The aim was a mean nearest-neighbour distance of 2.0602 Å for Ga2In2AsN3 (P3m1), within 0.0005 Å, by adjusting the strain along [0001] under uniaxial stress. All runs were PET-OMAD-S calculations in UPET. I should mention that I'm limited to -1.6, -0.8, 0, +0.8 and +1.6 %, and runs at any other setting aren't possible.

To begin with I did a run at −0.8 % and got 2.0619 Å.

So far the value had come out too high. As stretching a crystal usually moves its atoms apart, the sensible next step was −1.6 %, and that run gave 2.0592 Å. So the search ends without a match. The target, 2.0602 Å, falls between the results for the neighbouring settings −1.6 % and −0.8 %, and neither is within the tolerance. The closest result is 2.0592 Å, for −1.6 %. On a straight line between the two, the target would be met at about −1.30 %.